## Adjusting strain along [0001] under uniaxial stress to reach a specified band gap in Rb3BrCl2 (P-6m2)

Which strain along [0001] under uniaxial stress gives Rb3BrCl2 (P-6m2) a band gap of 4.33 eV, to within 0.01 eV? This is determined by calculations with PBE in GPAW. Calculations are limited to -2.4, -1.2, 0, +1.2 and +2.4 %.

A first calculation at −1.2 % yields 4.28 eV. This is under the target. A second point is needed to see which way to move, so the next run is at 0 %: 4.23 eV. A straight line through the last two runs reaches the target at about −2.4 %. The nearest available setting is −2.4 %, which gives 4.33 eV. That meets the target of 4.33 eV. Search complete.

The following table gives all runs in the order in which they were carried out.

| strain (%) | band gap (eV) |
|---|---|
| −1.2 | 4.28 |
| 0 | 4.23 |
| −2.4 | 4.33 |